**Selecting one of the crystals that contain tellurium by its mean nearest-neighbour distance**

The search covers 13 crystals that contain tellurium. The goal is a mean nearest-neighbour distance of 2.49 Å, within 0.03 Å. Each candidate is calculated in turn with r2SCAN in VASP. The mean atomic mass of each candidate is listed below. These values are already known.

| candidate | structure | mean atomic mass (u) |
|---|---|---|
| LaYTe2O2 | Aea2 | 85.84 |
| AlCdAgHgTe4 | I-4 | 119.78 |
| V3Au2TeS6 | P-62m | 72.23 |
| CdTe | P3_121 | 120.00 |
| CdPb5Te6 | C2/m | 159.50 |
| Mg2Cd2TeSeS2 | Amm2 | 68.02 |
| HgSn2Pb2Te5 | P4mm | 149.04 |
| Cs4Si3Te3 | Fmm2 | 99.87 |
| CdPb2Te2Se | I4mm | 143.50 |
| IrTe2 | Pa-3 | 149.14 |
| GeSnTeSe | P4mm | 99.48 |
| HgPdPtTe3 | C2/m | 147.48 |
| BeGeTeC | I2_12_12_1 | 55.31 |

Earlier results on crystals that contain tellurium give a trend. Where the mean atomic mass is higher, the mean nearest-neighbour distance is mostly larger. The choice of candidate follows it.

The first candidate is CdPb5Te6. Its mean nearest-neighbour distance comes out at 3.16 Å. The result lies above the target. Next is LaYTe2O2, with a lower mean atomic mass of 85.84 u. It gives 2.49 Å. This crystal is the one sought. No further candidates need checking.